I looked for one of 14 crystals that contain strontium with a density of 6.75 g/cm³ within 0.08 g/cm³, calculating the candidates one by one with MACE-MPA-0+D3(BJ) in MACE 0.3.16. Here are the candidates with their mean atomic mass, which we already know:

| candidate | structure | mean atomic mass (u) |
|---|---|---|
| BaSrZrHfO6 | C2/c | 59.1 |
| Sr3HfTi2O9 | P4/mmm | 45.4 |
| BaSrZrTiO6 | Pmmm | 46.0 |
| Sr3GeO | Pm-3m | 70.3 |
| Sr3HfTiSnO9 | Amm2 | 50.1 |
| Sr2ZrPbO6 | Amm2 | 57.0 |
| BaSrZrSnO6 | Pmmm | 53.1 |
| Sr2ZrTiO6 | Pmm2 | 41.0 |
| Ba2SrSi6N2O12 | P3 | 32.6 |
| Sr3Zr2O7 | I4/mmm | 46.4 |
| Sr2NbGaO6 | Fm-3m | 43.4 |
| BaSrZrPbO6 | F-43m | 61.9 |
| Sr3ZnO4 | Pm-3m | 49.0 |
| BaSrTi2O6 | Pmm2 | 41.7 |

Earlier results for crystals that contain strontium show that those with a higher mean atomic mass mostly have a higher density, and I used that to guide the choice. First up was BaSrZrTiO6, at 5.61 g/cm³. That is too low, so the next candidate had a higher mean atomic mass: BaSrZrHfO6, at 59.1 u. It gave 6.80 g/cm³. This crystal fits the target, so no further candidates needed checking.